One candidate at a time, calculations with PET-OMat-S+D3(BJ) in UPET determine the maximum zone-centre phonon frequency without LO shift until one of 9 crystals of space group C2/m gives 244.07 cm⁻¹ within 20.00 cm⁻¹.

Earlier calculations provide the bulk modulus of every candidate. The table shows these values.

| candidate | bulk modulus (GPa) |
|---|---|
| Y2ScInN4 | 168.27 |
| Y2ScAlN4 | 183.92 |
| Y2ScGaN4 | 174.94 |
| NbBiI8 | 13.06 |
| Ag2BiAsS4 | 73.43 |
| GaInSe2 | 25.26 |
| WMoTe4 | 52.26 |
| BaSe3 | 40.35 |
| HfSn2Se6 | 36.46 |

For crystals of space group C2/m, earlier results link a higher bulk modulus to a higher maximum zone-centre phonon frequency without LO shift in most cases. The choice of the next candidate follows this trend.

Y2ScGaN4 comes first and gives 600.46 cm⁻¹. That is too high, so the next candidate has a lower bulk modulus: HfSn2Se6, with a bulk modulus of 36.46 GPa. It gives 236.83 cm⁻¹. This matches the target of 244.07 cm⁻¹, and the search ends after two runs.